Among 15 nitrogen-doped crystals that contain oxygen, we calculate the substitution energy of one candidate at a time with SevenNet-0 in SevenNet, looking for one within 0.09 eV of 2.83 eV. The table below collects the change in volume per atom of each candidate, taken from earlier calculations.

| candidate | crystal structure | defect | change in volume (%) |
|---|---|---|---|
| RuO2 | P4_2/mnm | N-doped, cell of 24 atoms | 0.6 |
| Mg3Zn5O8 | Pm | N-doped, cell of 32 atoms | 0.1 |
| ZrO2 | Pca2_1 | N-doped, cell of 24 atoms | 0.7 |
| YTaO4 | P2/c | N-doped, cell of 24 atoms | 1.1 |
| MgZn6CdO8 | Cm | N-doped, cell of 32 atoms | 0.2 |
| TiSi3O8 | Immm | N-doped, cell of 36 atoms | 0.6 |
| Mg3SeO2 | P-3m1 | N-doped, cell of 24 atoms | -0.3 |
| SrHfO3 | I4/mcm | N-doped, cell of 30 atoms | 0.6 |
| SrCu2O3 | Cmmm | N-doped, cell of 36 atoms | 0.0 |
| Ba2ZrHfO6 | P4/mmm | N-doped, cell of 30 atoms | 0.8 |
| HfNb3O8 | Immm | N-doped, cell of 24 atoms | 0.4 |
| SiO2 | C2 | N-doped, cell of 24 atoms | 1.1 |
| Mg2Zn3O5 | R3m | N-doped, cell of 30 atoms | 0.4 |
| GaAgO2 | R-3m | N-doped, cell of 28 atoms | 0.3 |
| SrSnO3 | Imma | N-doped, cell of 40 atoms | 0.5 |

Past results for nitrogen-doped crystals that contain oxygen point the way, since a larger change in volume per atom in these crystals has mostly come with a higher substitution energy.

1. Our first calculation, for N-doped SiO2, gives 5.33 eV.
2. The value lies above the target. A crystal with a smaller change in volume per atom should help, so N-doped SrCu2O3 (0.0 %) is next, giving 3.34 eV.
3. A linear estimate from the last two results points to a change in volume per atom near -0.3 %. Of those still untested, N-doped Mg3SeO2 is closest at -0.3 %, and it comes out at 2.90 eV.

This crystal fits the target of 2.83 eV, and the search ends here.